# Finding the share of Si replaced by Ge that gives Si3Sn (P3m1) a chosen density

We want the share of Si replaced by Ge at which Si3Sn (P3m1) has a density of 4.06 g/cm³. A deviation of up to 0.08 g/cm³ is acceptable. The calculations use PBE in CP2K. Runs are available only at 0, 33.3, 66.7 and 100 %.

The search starts at 0 %, which gives 3.51 g/cm³. The first run used an extreme setting. Its value is too low. Only settings on one side remain. The next run uses 33.3 %. It gives 4.09 g/cm³. The result is close enough to 4.06 g/cm³. The search is complete after two runs. To hit exactly 4.06 g/cm³, interpolation suggests a setting of about 31.6 %.